**Finding the strain along [010] under uniaxial stress that gives Ta2NbN3 (Pmm2) a chosen volume per atom**

This example asks at which strain along [010] under uniaxial stress the volume per atom of Ta2NbN3 (Pmm2) equals 11.28 Å³, to within 0.01 Å³. We answer it by calculations in Quantum ESPRESSO 7.5 with PBEsol. Calculations are available only at the following settings: 0, +1, +2 and +3 %.

We start at +2 % and obtain 11.34 Å³. The value so far is too high. Since stretching a crystal usually gives it more volume, the next setting should lie on the side this indicates, so we try 0 %. It gives 11.23 Å³. A linear estimate from the last two runs puts the target at about +0.9 %. The nearest setting we can use is +1 %, and it gives 11.28 Å³. That is close enough to 11.28 Å³, and the search stops after three runs.